**Search over biaxial strain in the (100) plane for a target minimum direct gap in Si2GeSnO8 (Pm)**

For Si2GeSnO8 (Pm) we set out to find the biaxial strain in the (100) plane at which its minimum direct gap reaches 2.48 eV, within 0.02 eV, by calculation with PBEsol in VASP 6.6.1. The set of settings we were able to run comprises -2.25, -1.5, -0.75 and 0 % and nothing else.

The search opened with a run at 0 %, which gave 2.28 eV.

After the first run, made at an extreme of the range, came out too low, the direction of the search was fixed, and the following run at -0.75 % produced 2.38 eV.

Following a straight line through the previous two results, we expected to meet the target at about -1.50 %. The closest available setting, -1.5 %, gave 2.48 eV.

This lies within the tolerance, so the search ended here after three runs.